**Which value of the biaxial strain in the (0001) plane gives Al3As2P (P3m1) the required in-plane stress**

In this exercise we ask at which biaxial strain in the (0001) plane the in-plane stress of Al3As2P (P3m1) reaches 4.03 GPa, within 0.40 GPa. We answer it with r2SCAN calculations in GPAW. For this exercise, a calculation can be done at -2.4, -1.2, +1.2 and +2.4 %, but not in between or beyond these values.

We start at −1.2 %. The result is −2.27 GPa. So far the result is too low. Here it helps that more stretching needs more tensile stress. Following that, we move to +2.4 %, which gives 4.03 GPa. We are within the tolerance now, and the search stops.